Target: a lattice parameter a of 5.01 Å, within 0.03 Å. Candidates: 10 crystals with the rutile structure. Each is calculated with CHGNet 0.3.0 in the chgnet package, one at a time. We already have the mean atomic mass for every candidate, as follows.

```
candidate  mean atomic mass (u)
IrO2                         75
PdF2                         48
Hf2N                        124
Zr2N                         65
NiF2                         32
RuSe2                        86
Ti2N                         37
CeO2                         57
RuS2                         55
NbO2                         42
```

The choice is guided by earlier results for crystals with the rutile structure. In these, the lattice parameter a is mostly larger where the mean atomic mass is higher. The search begins with RuSe2. The calculated lattice parameter a is 5.60 Å. The value is above the target, so we pick a lower mean atomic mass. NbO2 has 42 u and gives 5.01 Å. This crystal is the one that was looked for.